The question was which of 11 crystals that contain lead reaches a Fermi velocity of 6.2 ×10⁵ m/s within 0.3 ×10⁵ m/s, and we answered it by calculating one candidate at a time with PBE in VASP 6.6.1.

From earlier calculations, the candidates have the following values of mean nearest-neighbour distance.

| candidate | structure | mean nearest-neighbour distance (Å) |
|---|---|---|
| SiPb3 | R3m | 2.8011 |
| BePbS2 | P4/mmm | 2.7395 |
| Si3Pb | P3m1 | 2.4533 |
| AgAuPb2 | Heusler | 3.1696 |
| InPb | R-3m | 3.4730 |
| AlPb | R-3m | 3.2433 |
| HgPbTe2 | R-3m | 3.1484 |
| Li2AgPb | F-43m | 2.9247 |
| FeCoAgPb | F-43m | 2.7904 |
| GaPb | R-3m | 3.2656 |
| ZnPbTe2 | R-3m | 3.0120 |

The choice is guided by earlier results for crystals that contain lead, in which a larger mean nearest-neighbour distance mostly came with a higher Fermi velocity. We started with ZnPbTe2, which gives 5.5 ×10⁵ m/s. The result is under the target, so the next choice was HgPbTe2, with its larger mean nearest-neighbour distance of 3.1484 Å. It gives 6.2 ×10⁵ m/s. This lies within the tolerance around the target of 6.2 ×10⁵ m/s, so this crystal is the one sought, found after two runs.